The question was which biaxial strain in the (100) plane gave Sn4TeSeS2 (C2/m) a volume per atom of 27.15 Å³, within 0.02 Å³. It was answered with calculations using r2SCAN in VASP. Calculations could be carried out only at -0.5, 0, +0.5 and +1 %.

A first calculation was made at -0.5 %. The result was 26.91 Å³. The run left the value too low. As stretching a crystal usually gives it more volume, the setting was moved to 0 %, and the result was 27.03 Å³.

Following a straight line through the last two points, the target was expected at about +0.50 %. The next run, at +0.5 %, gave 27.15 Å³. This met the tolerance, and no further runs were needed. In total, three runs were made.